The question is which pressure brings the change in volume per atom of CaHfO3 (cubic perovskite) to -3.2 %, within 0.2 %. Runs with PBEsol in GPAW are used to find it. The available runs cover the settings 3, 6, 9 and 12 GPa. No other setting can be run.

The search begins at 12 GPa, which gives -5.8 %. The first run was made at an extreme setting. Its result was too low. This left only the settings on one side as candidates. The next choice was 6 GPa, which gave -3.1 %. The target was -3.2 %, and this result lies within the tolerance. The search therefore ends.